### The minimum direct gap of NaLiIr2O4 (P2/m) and the biaxial strain in the (010) plane needed to reach a given value

Our aim is to find the biaxial strain in the (010) plane at which NaLiIr2O4 (P2/m) has a minimum direct gap of 1.47 eV, within 0.01 eV. To this end we carry out a series of PBE calculations in SIESTA 5.4.2. In answering this, we are restricted to the settings at which a run can be made, namely -2.4, -1.2, 0, +1.2 and +2.4 %.

At +1.2 %, the first calculation gives a value of 1.32 eV.

This is too low, and a single run does not tell us which way to move, so we make a second run at 0 %. It gives 1.40 eV.

The straight line through the two most recent runs crosses the target at about -1.1 %. Taking the closest available setting, -1.2 %, we find 1.47 eV.

That falls within the tolerance, so no further runs are needed, and the search is complete after three runs.